This section identifies which of 11 crystals that contain oxygen has a band gap of 3.30 eV, within 0.20 eV. The band gap is calculated for one candidate at a time with r2SCAN in the unnamed plane-wave code.

The formation energy of every candidate is known from earlier calculations and is given in the following table.

<table>
<tr><th>candidate</th><th>formation energy (eV/atom)</th></tr>
<tr><td>BaCaTi2O6 (Fm-3m)</td><td>-3.374</td></tr>
<tr><td>Sc2GeO5 (C2/c)</td><td>-3.128</td></tr>
<tr><td>Ba3ZnO (Pm-3m)</td><td>-1.128</td></tr>
<tr><td>KNbWO6 (Imma)</td><td>-2.577</td></tr>
<tr><td>Li3PO4 (Pnma)</td><td>-2.587</td></tr>
<tr><td>LuAl2InO6 (P4/mmm)</td><td>-2.748</td></tr>
<tr><td>Na3InO2 (Pmmm)</td><td>-1.028</td></tr>
<tr><td>LaSc2BiO6 (P-3m1)</td><td>-3.085</td></tr>
<tr><td>PbSO3 (P2_1/m)</td><td>-1.406</td></tr>
<tr><td>NaBiO3 (R-3)</td><td>-1.275</td></tr>
<tr><td>ZrHfSi2O8 (C222)</td><td>-3.102</td></tr>
</table>

Earlier calculations on crystals that contain oxygen indicate that formation energy and band gap mostly move in opposite directions: a higher formation energy usually accompanies a smaller band gap. The candidates are chosen accordingly.

The search begins with Li3PO4, whose band gap comes out as 6.70 eV.

A result above the target calls for a crystal with a higher formation energy. The next candidate, Ba3ZnO (-1.128 eV/atom), gives 0.00 eV.

A result below the target calls for a crystal with a lower formation energy. The next candidate, KNbWO6 (-2.577 eV/atom), gives 3.17 eV.

The result matches the target of 3.30 eV within the tolerance, so this is the crystal that was looked for.